This exercise finds the biaxial strain in the (0001) plane giving ScInO3 (R-3) a static permittivity of 14.2, within 0.1. All runs are PBEsol calculations in VASP 6.6.1. The choice of settings is limited to -1, -0.5, 0, +0.5 and +1 %.

At 0 %, the first calculation yields 13.5. Since the value is too low and the direction is unknown, we try +1 %. This gives 14.2. The deviation from the target of 14.2 is within the tolerance, so no further runs are needed.